# Effect of share of B replaced by In on the bulk modulus of BN (zinc blende), with a target value in view

Using PBEsol in VASP 6.6.1, I look for the share of B replaced by In at which BN (zinc blende) reaches a bulk modulus of 220 GPa, within 10 GPa. The settings I can compute are limited to 0, 25, 50, 75 and 100 %.

At 100 %, the result is 135 GPa.

My first run used the setting at one end of the range, and its result came out too low. That leaves only settings on one side, so I ran 75 % next, which gives 172 GPa.

A straight line through the last two runs reaches the target at about 43 %. The nearest available setting is 50 %, which gives 220 GPa.

This result lies within the tolerance of the target, and I stop after three runs.